Crystals that contain silicon: a search by band gap

The question is which of 10 crystals that contain silicon has a band gap of 1.27 eV, to within 0.10 eV. To answer it, we calculate the band gap candidate by candidate, using PBEsol in SIESTA. Keep in mind that the structures were first relaxed with r2SCAN, and only then were the values calculated with another method. The table below lists the mean atomic mass of each candidate, which we already know.

| candidate | structure | mean atomic mass (u) |
|---|---|---|
| Si4GeSn | Cm | 51 |
| Si3SnO8 | Cmmm | 28 |
| LaSi | Pnma | 83 |
| ZrSi3Ge2N8 | Pm | 31 |
| SiC | zinc blende | 20 |
| Hf3Si6Ge3N16 | P1 | 41 |
| NbSi2C3 | I-4m2 | 31 |
| ZrAgSi2 | P4/nmm | 64 |
| Si11Sn | C222 | 36 |
| TiSiO4 | P2 | 23 |

Earlier results for crystals that contain silicon show that those with a higher mean atomic mass mostly have a smaller band gap. We use this to guide our choice.

The first candidate is Si11Sn, which gives 0.00 eV.

That is too low, so next we try a crystal with a lower mean atomic mass: SiC, whose mean atomic mass is 20 u. It gives 1.23 eV.

This crystal meets the target of 1.27 eV, so no more candidates need to be checked. In total the search took two runs.